## Target density of Ta2WMoSi8 (Cmm2): scan over biaxial strain in the (100) plane

This search looked for the biaxial strain in the (100) plane at which Ta2WMoSi8 (Cmm2) had a density of 8.865 g/cm³, within 0.020 g/cm³. All runs used MACE-MPA-0 in MACE. The available settings were -3, -2, -1 and 0 %, and no runs were made at other values.

A first run was made at 0 %. It gave 8.585 g/cm³. Because stretching a crystal usually lowers its density, a value that was too low pointed towards −1 %. The run at −1 % gave 8.719 g/cm³. The last two runs, joined by a straight line, pointed to about −2.1 %. The next run was therefore made at −2 %, the nearest available setting, and gave 8.854 g/cm³. This met the requirement, and no further runs were made.